# Band gap across crystals that contain arsenic: search for a target value

Among 12 crystals that contain arsenic, I searched for one whose band gap is 1.15 eV to within 0.10 eV. Each candidate was calculated separately with HSEsol in VASP 6.6.1. I took the structures from an earlier relaxation at the PBE level.

Known mean atomic mass of the candidates:

| candidate | structure | mean atomic mass (u) |
|---|---|---|
| VBi2AsO8 | I-4 | 56 |
| Al3As2P | P3m1 | 44 |
| Al3In3As4P2 | C222 | 66 |
| GaInBiAs | P3m1 | 117 |
| AlGa2SbAs2 | Imm2 | 73 |
| GaAl3As4 | P-43m | 56 |
| ScAsO4 | I4_1/amd | 31 |
| Al4AsP3 | R3m | 34 |
| Al4SbAs3 | P-43m | 57 |
| Na4NbSbAs4 | I222 | 61 |
| Sn3As4 | P6_3/m | 94 |
| In2SbAs | P-4m2 | 107 |

Earlier results for crystals that contain arsenic show that those with a higher mean atomic mass mostly have a smaller band gap. I use this to guide the choice.

1. I began with In2SbAs, whose band gap I calculated as 0.00 eV.
2. To bring the value up, I picked Sn3As4, with a lower mean atomic mass (94 u), and got 0.00 eV.
3. The result is below the target. Next came AlGa2SbAs2, with a lower mean atomic mass of 73 u, which gave 0.95 eV.
4. From a straight line through the last two results, the target lies at a mean atomic mass of about 69 u. The run for Al3In3As4P2, the nearest remaining candidate at 66 u, gave 1.48 eV.

The search closes without a match. Judging by the guiding rule and what I have computed so far, the mean atomic mass of the wanted crystal should be between 66 u and 73 u. Among the candidates I have not yet tried, none lies in this window. The nearest value I obtained was AlGa2SbAs2's, at 0.95 eV.